### Picking a candidate from films with (010) faces that contain germanium by work function

Among 11 films with (010) faces that contain germanium, we want one whose work function is 4.40 eV, within 0.04 eV. The work function is calculated for each candidate in turn, with PBE in GPAW.

The mean nearest-neighbour distance for each candidate is already known from earlier calculations:

| candidate | crystal structure | film | mean nearest-neighbour distance (Å) |
|---|---|---|---|
| PdRuGe2(010) | Pmn2_1 | 17.4 Å | 2.5005 |
| MoGe2(010) | Pnma | 3.5 Å | 2.5400 |
| PtIrGe2(010) | Pmc2_1 | 6.3 Å | 2.4398 |
| Ni2SiGe(010) | Pmn2_1 | 10.8 Å | 2.3304 |
| SiGeC(010) | C2/m | 5.1 Å | 1.7723 |
| BaScSiGe(010) | Amm2 | 4.3 Å | 2.7522 |
| NiPtSiGe(010) | P2_1/m | 7.2 Å | 2.3330 |
| W2MoSi3Ge3(010) | Cm | 9.3 Å | 2.5677 |
| PtGe(010) | Pnma | 5.6 Å | 2.4908 |
| TiTaGe2(010) | Amm2 | 9.1 Å | 2.6629 |
| Ni2PtGe3(010) | – | 10 Å, Pt at the surface | 2.4045 |

The choice is guided by earlier results for films with (010) faces that contain germanium, where a larger mean nearest-neighbour distance usually came with a smaller work function. For the first candidate, PdRuGe2(010), the work function is 4.69 eV. Above target, so on to TiTaGe2(010), where the mean nearest-neighbour distance is larger (2.6629 Å). It gives 3.77 eV. The straight line through the two most recent results hits the target at about 2.5517 Å in mean nearest-neighbour distance. Nearest remaining is MoGe2(010), at 2.5400 Å, giving 4.44 eV. This is the crystal we were looking for, so the search stops after three runs.